## Finding the pressure that gives Ba3Ti2SnO9 (P4/mmm) a chosen minimum direct gap

We seek the pressure at which Ba3Ti2SnO9 (P4/mmm) has a minimum direct gap of 2.388 eV, to within 0.007 eV, and we use r2SCAN in VASP to find it. We take the crystal structures from relaxations carried out beforehand with PBE. Our calculations admit no settings other than 0, 4, 8 and 16 GPa.

The search opens with a run at 0 GPa. It yields 2.306 eV. With the first run at the outermost setting and its value too low, all remaining settings lie on a single side. The calculation therefore continues with 8 GPa, which yields 2.387 eV. With this value inside the tolerance, the search stops. It takes two runs in all.